## Selection by minimum direct gap within a set of crystals of three elements

Among 13 crystals of three elements, the crystal with a minimum direct gap of 1.08 eV, within 0.07 eV, was searched for by calculating candidates individually with PBEsol in Quantum ESPRESSO 7.5. For reference, the previously calculated formation energy of each candidate is given in the table.

| candidate | structure | formation energy (eV/atom) |
|---|---|---|
| Li2SnO2 | P-3m1 | -1.4422 |
| GaInP2 | Cm | -0.2925 |
| CsPbI3 | Amm2 | -1.1885 |
| ZrHfSe4 | Pmmn | -1.0795 |
| Cd3PbTe4 | P-43m | -0.2652 |
| ZrSO | I-4m2 | -1.9713 |
| Na2Cd3Te4 | P-43m | -0.4879 |
| PbTiO3 | R3m | -2.4014 |
| Sr3AlN3 | P6_3/m | -0.9204 |
| Zn3Te2Se | Imm2 | -0.4696 |
| GaAgO2 | P6_3/mmc | -1.3011 |
| ZrHfO4 | I-4m2 | -3.5370 |
| ScAl2N3 | Immm | -1.5212 |

For crystals of three elements, previous calculations indicate that those with a higher formation energy mostly have a smaller minimum direct gap, and the next candidate was chosen on this basis. The first candidate, Sr3AlN3, gave a minimum direct gap of 0.54 eV. Since the value was too low, Li2SnO2 was calculated next, its formation energy of -1.4422 eV/atom being lower. The result was 1.13 eV. This crystal thus satisfies the target of 1.08 eV and concludes the search.